### Finding the biaxial strain in the (11-20) plane that gives ScAlO3 (R32) a chosen density

The task was to set the biaxial strain in the (11-20) plane so that ScAlO3 (R32) had a density of 3.98 g/cm³, within 0.01 g/cm³. Calculations with rigid-ion Morse in LAMMPS answered it. The answer had to come from runs at -1.5, -0.75, 0, +0.75 and +1.5 %. Those were the only settings allowed.

First we tried 0 %. That gave 3.94 g/cm³. Stretching a crystal usually lowers its density. The value so far was too low, so this fixed the side to search. We ran -0.75 % and obtained 3.98 g/cm³. That met the tolerance. The search was over after two runs.